At what biaxial strain in the (0001) plane does GaP (wurtzite) reach a band gap of 0.917 eV, within 0.050 eV? I addressed this with a series of PBE+D2 calculations in ABINIT 10.8.3. Calculations can be carried out only at the following settings: 0, +1, +2 and +3 %.

The initial calculation at 0 % resulted in 1.413 eV. Starting from an extreme setting gave a value that was too high. With every remaining setting on one side, +1 % was tried next, and the result was 1.241 eV.

A linear estimate from the last two runs places the target near +2.9 %. I therefore ran at +3 %, the closest setting available, and obtained 0.824 eV. Because the target lies between what I obtained at +1 % and at +3 %, the intermediate setting +2 % came next, giving 1.061 eV. No available setting reached the target. The neighbouring settings +2 % and +3 % gave results on either side of 0.917 eV, but neither fell within the tolerance. The closer of the two was +3 %, with 0.824 eV, and a linear interpolation between them places the target at about +2.6 %.